### Cu4SiCO6 (C2): finding the pressure that gives a chosen lattice parameter b

Which pressure brings the lattice parameter b of Cu4SiCO6 (C2) to 11.1253 Å, within 0.0500 Å? Calculations with PBE, carried out in GPAW, settle this. Only the settings 0, 2, 4 and 8 GPa can be computed.

We begin at 0 GPa. The result is 11.3712 Å. The current value is too high. Since pressure usually shortens the lattice parameters, the setting should move accordingly. The next run uses 2 GPa. Its value is 11.1103 Å.

The tolerance is satisfied. The search therefore ends. An interpolation between the runs places the exact value of 11.1253 Å near 1.89 GPa.